Which share of Ca replaced by Cd gives RbCaCl3 (cubic perovskite) the wanted band gap

Search over the share of Ca replaced by Cd for RbCaCl3 (cubic perovskite), target band gap 3.765 eV, tolerance 0.200 eV. Method LDA, program VASP. Settings that can be run are limited to 0, 25, 50, 75 and 100 %.

Initial setting 100 %. Result: 1.634 eV. The starting setting was the end of the available range, and its value was too low. The search can move in one direction only. Next: 75 %, giving 2.647 eV. A straight line through the last two runs reaches the target at about 47 %. Nearest available setting 50 %: 3.728 eV. That meets the target 3.765 eV within tolerance. Search stopped after three runs.